The aim is the share of P replaced by N at which BP (zinc blende) has a density of 3.07 g/cm³ (tolerance 0.03 g/cm³). Runs were done with GFN1-xTB in tblite 0.8.0. The setting can only take the values 0, 33.3, 66.7 and 100 %.

A first run at 66.7 % yields 3.25 g/cm³. Above the target, and one run cannot tell which way to move. At 0 %: 2.90 g/cm³. The last two runs, joined by a straight line, reach the target at roughly 32 %. At 33.3 %, the nearest possible setting, the result is 3.08 g/cm³. The target was 3.07 g/cm³, and this result is within the tolerance, which ends the search.